Finding the biaxial strain in the (010) plane that gives SnSiO4 (Cmmm) a target mean nearest-neighbour distance

Using MACE-MPA-0 in MACE, I searched for the biaxial strain in the (010) plane that gives SnSiO4 (Cmmm) a mean nearest-neighbour distance of 1.8864 Å, within 0.0020 Å. I can give results for 0, +1, +2 and +3 % only, since these are the settings at which runs are possible.

I start at 0 %, which gives 1.8531 Å.

Because stretching a crystal usually moves its atoms apart and the current value is too low, the next setting to try is +2 %. It gives 1.8861 Å. That is close enough to the target of 1.8864 Å, and the search ends here.